# Tuning the electron mean free path at 300 K of NbN (NiAs type) by biaxial strain in the (0001) plane

At which biaxial strain in the (0001) plane does NbN (NiAs type) reach an electron mean free path at 300 K of 14.4 nm, within 0.2 nm? We determine this by r2SCAN calculations with the unnamed plane-wave code. Each run must use one of the settings -2, -1, 0, +1 and +2 %. Other settings are not available.

We start at −1 % and obtain 16.5 nm. The value is above the target. A single run does not show the direction, so we try −2 % next and obtain 17.5 nm. The last two runs, joined by a straight line, point to roughly +1.1 %. At +1 %, the nearest setting available, the result is 14.4 nm. That is close enough to the target, and no further run is needed.